Among 9 crystals that contain antimony, a band gap of 1.954 eV, within 0.050 eV, is sought. Each candidate is calculated in turn with PBEsol0 in VASP. The crystal structures had been relaxed with r2SCAN before these calculations.

The mean atomic mass of each candidate is already known:

```
candidate    structure  mean atomic mass (u)
GaIn4Sb2As3         Cm                 99.73
Al2GaSb2As        Imm2                 73.69
AlGa2In2Sb5       Imm2                100.49
Ga3In3Sb5P          Pm                 99.45
TiNbSbO6           P-1                 39.84
AlGa2In2Sb5       C222                100.49
AlGaIn2Sb4          Cm                101.67
GaIn4Sb5          Imm2                113.78
InAlSb2           P3m1                 96.33
```

Within crystals that contain antimony, earlier results show mean atomic mass and band gap mostly moving in opposite directions, a higher mean atomic mass with a smaller band gap. This guides the search.

The first candidate is Ga3In3Sb5P, with a band gap of 1.068 eV.

The result lies below the target, so Al2GaSb2As is tried next, as its mean atomic mass is lower (73.69 u). It gives 1.885 eV.

The value lies below the target, so TiNbSbO6 is chosen for its lower mean atomic mass, 39.84 u. It yields 4.017 eV.

No crystal met the search. The wanted mean atomic mass, inferred from the results and the rule guiding the search, lies between 39.84 u and 73.69 u. No remaining candidate has a value in that range. The result nearest to it was Al2GaSb2As's, 1.885 eV.